Here we search 13 crystals that contain molybdenum for a bulk modulus of 263.98 GPa, allowing 5.00 GPa. The calculations use PET-MAD-S 1.6 in UPET 0.3.1 and treat one candidate at a time.

For reference, we list the formation energy of each candidate. These values come from earlier calculations.

| candidate | formation energy (eV/atom) |
|---|---|
| Ti3MoN2 (Imm2) | -1.25 |
| VMoN2 (Pnnm) | -0.86 |
| HfW2MoN4 (P-3m1) | -0.62 |
| NbVMoSi6 (P2) | -0.46 |
| W2MoSi6 (C2/m) | -0.37 |
| HfNb2MoN4 (Pmm2) | -1.26 |
| La2VMoN4 (P-6m2) | -0.96 |
| TaNbMo4 (Cmmm) | -0.12 |
| HfMoC2 (P4/mmm) | -0.49 |
| TiMoSi2Ge2 (F222) | -0.34 |
| HfMo5N6 (P-6m2) | -0.54 |
| HfMoSi (P3m1) | -0.09 |
| TaMoC2 (P-6m2) | -0.29 |

To choose among the candidates, we use a trend seen in earlier results for crystals that contain molybdenum: those with a higher formation energy mostly show a lower bulk modulus.

We start the search with HfMo5N6 and obtain 280.10 GPa.

This is too high, so we turn to a crystal with a higher formation energy: W2MoSi6, whose formation energy is -0.37 eV/atom. It gives 198.35 GPa.

From a linear estimate based on the last two runs, the target should lie at a formation energy near -0.51 eV/atom. The closest candidate left is HfMoC2, with -0.49 eV/atom. Its result is 266.59 GPa.

With this, the target of 263.98 GPa is met, and the search among the crystals ends.